**Finding the pressure that gives Pt6Si2Ge (P31m) a target density**

We search for the pressure that brings the density of Pt6Si2Ge (P31m) to 16.70 g/cm³ ± 0.03 g/cm³. All runs use PBEsol in VASP 6.6.1. Only the settings 0, 2, 4, 6 and 8 GPa can be used.

First run: 8 GPa, giving 16.85 g/cm³.

The value so far is too high. Since pressure raises the density, the next setting is 6 GPa. It gives 16.72 g/cm³.

The target is met within the tolerance, and the search is complete.